# Target volume per atom of Mg2ZnCdO4 (C2/m): scan over biaxial strain in the (100) plane

This search looked for the biaxial strain in the (100) plane at which Mg2ZnCdO4 (C2/m) had a volume per atom of 10.73 Å³, within 0.02 Å³. All runs used CHGNet 0.3.0 in the chgnet package. Calculations were possible only at -2, -1, 0, +1 and +2 %, so the search was restricted to these settings.

We started at 0 %, which gave 10.94 Å³. So far the value had been too high. It is established that stretching a crystal usually gives it more volume, so -2 % was chosen for the next run, and it gave 10.73 Å³. The value fell within the tolerance around the target of 10.73 Å³, which ended the search.